The question here is which pressure brings the lattice parameter c of H9C11O (P-1) to 10.19 Å, within 0.04 Å. I ran rVV10 in the unnamed plane-wave code to find it. The available runs cover 0, 1, 2, 3 and 4 GPa and nothing in between.

I start at 0 GPa and get 10.54 Å.

At this point the value was too high, and it is known that pressure usually shortens the lattice parameters. Following that, I tried 1 GPa, which gave 10.21 Å.

That is close enough, so no further runs were needed.